### Biaxial strain in the (001) plane and the volume per atom of ZrCl4 (P2/c)

The task is to find the biaxial strain in the (001) plane at which ZrCl4 (P2/c) has a volume per atom of 26.685 Å³, within 0.060 Å³. The runs use PBE+D3(BJ) in VASP. The calculations can be done at -3.6, -2.4, -1.2 and 0 % and at no other setting.

The search begins at 0 %, with a result of 27.555 Å³.

Because stretching a crystal usually gives it more volume and the current value is too high, the next setting to try is -1.2 %. This yields 27.070 Å³.

Draw a straight line through the last two results. It meets the target at roughly -2.2 %. Next run: -2.4 %, giving 26.681 Å³.

This lies within the tolerance. The search ends.